**Formation energy of TaSi2 (P6_222) as a function of share of Si replaced by Ge**

Here the formation energy of TaSi2 (P6_222) should come out at -0.56 eV/atom, within 0.01 eV/atom. The unknown is the share of Si replaced by Ge. We search for it with PBEsol runs in GPAW. Bear in mind that the runs are limited to 0, 16.7, 66.7, 83.3 and 100 %.

A first calculation at 100 % gives -0.33 eV/atom. Starting at an extreme setting gave a value that was too high. Only one direction is now open. The next run uses 66.7 % and returns -0.39 eV/atom.

Closer, but not there yet. Going further, to 16.7 %, gives -0.53 eV/atom. A linear estimate from the last two points puts the target near 6 %. We run at 0 %, the closest setting on offer, and get -0.58 eV/atom. We stop here with no setting found. Between the neighbours 0 % and 16.7 %, the results straddle -0.56 eV/atom. Neither is within the tolerance. 0 % is nearest, giving -0.58 eV/atom. A straight line through both results hits the target at around 7 %.

The table below lists every run described above, in the order in which they were made.

| share replaced (%) | formation energy (eV/atom) |
|---|---|
| 100 | -0.33 |
| 66.7 | -0.39 |
| 16.7 | -0.53 |
| 0 | -0.58 |